The task is to find, among 9 crystals that contain selenium, one with a formation energy of -0.87 eV/atom ± 0.04 eV/atom. Candidates are calculated one after another with r2SCAN in GPAW. As a guide, the mean atomic mass of each candidate, already known, is listed in the following table.

| candidate | mean atomic mass (u) |
|---|---|
| SrMgSe2 (P4/mmm) | 67 |
| Zn2BeSe2S (P3m1) | 55 |
| ZrSnSe4 (Cmmm) | 88 |
| ZnCd6HgSe8 (P1) | 98 |
| Mg3Hg3Te5Se (P3m1) | 116 |
| ZrTi3Se8 (P-4m2) | 72 |
| Cd4HgSe5 (P6_3mc) | 105 |
| YSe (rock salt) | 84 |
| ZrSnPb2Se6 (Cm) | 110 |

For crystals that contain selenium, earlier results suggest that the mean atomic mass and the formation energy mostly rise together. Candidates with a higher mean atomic mass are therefore expected to have a higher formation energy.

Mg3Hg3Te5Se is calculated first, and its formation energy is -0.67 eV/atom.

The value is too high. We move to a lower mean atomic mass and take ZrSnPb2Se6 (110 u), which gives -0.72 eV/atom.

Assuming a linear relation through the last two results, the target corresponds to a mean atomic mass of about 92 u. The remaining candidate closest to this is ZrSnSe4, with a mean atomic mass of 88 u, and it yields -0.84 eV/atom.

The result matches the target of -0.87 eV/atom within the tolerance, and this crystal is the one sought. The search ends after three runs.